For AlCo (CsCl type), I searched for the biaxial strain in the (111) plane that gives a Fermi velocity of 3.089 ×10⁵ m/s within 0.007 ×10⁵ m/s, using LDA in Elk. The input structures are PBEsol-relaxed. Only 0, +0.75, +1.5 and +2.25 % can be run, and nothing in between.

First run, at 0 %: 3.239 ×10⁵ m/s.
Result of the first run is too high, and it was taken at the outermost setting. The search therefore continues on the only side left, with +0.75 %, giving 3.188 ×10⁵ m/s.
A straight line through the last two runs hits the target at about +2.21 %. The nearest available setting is +2.25 %, which gives 3.092 ×10⁵ m/s.
That is close enough to 3.089 ×10⁵ m/s to be within the tolerance, so no further runs are needed.